From 11 crystals with the Heusler structure that contain tin, a crystal is to be identified whose maximum zone-centre phonon frequency without LO shift is 210.60 cm⁻¹, within 7.00 cm⁻¹. The maximum zone-centre phonon frequency without LO shift is obtained one candidate at a time from LDA calculations in VASP. The candidates are listed below together with their known mean atomic mass.

```
candidate  mean atomic mass (u)
Ni2AuSn                     108
CuPd2Sn                      99
LiPd2Sn                      85
LiPdSn2                      88
Ni2PdSn                      86
Co2CuSn                      75
Ni2AgSn                      86
CuAu2Sn                     144
TiCo2Sn                      71
Ni2CuSn                      75
Li2AgSn                      60
```

Among crystals with the Heusler structure that contain tin, the maximum zone-centre phonon frequency without LO shift has in earlier results mostly fallen as the mean atomic mass rises, and the search is guided accordingly.

Starting with CuAu2Sn, the calculated maximum zone-centre phonon frequency without LO shift is 133.34 cm⁻¹. To raise the result, the search moves to a lower mean atomic mass: Ni2AuSn, with 108 u, gives 204.01 cm⁻¹. The search is thus complete: this crystal meets the requirement within the tolerance.